**Tuning the in-plane stress of Mo2TeSeS2 (P3m1) by biaxial strain in the (0001) plane**

At what biaxial strain in the (0001) plane would the in-plane stress of Mo2TeSeS2 (P3m1) reach 3.475 GPa, within 0.700 GPa? Calculations with PBE+D3(BJ) in VASP were used to find out. Only a fixed set of settings was available for the simulations: -3, -1.5, +1.5 and +3 %.

A first calculation at -3 % yielded -7.903 GPa. With the current value too low, the search drew on a basic fact: more stretching needs more tensile stress. Following it, the next run was made at -1.5 % and gave -3.714 GPa. Drawing a straight line through the two latest results suggested about +1.1 %. The nearest setting, +1.5 %, gave 3.297 GPa. With that, the target of 3.475 GPa was met, and the search stopped.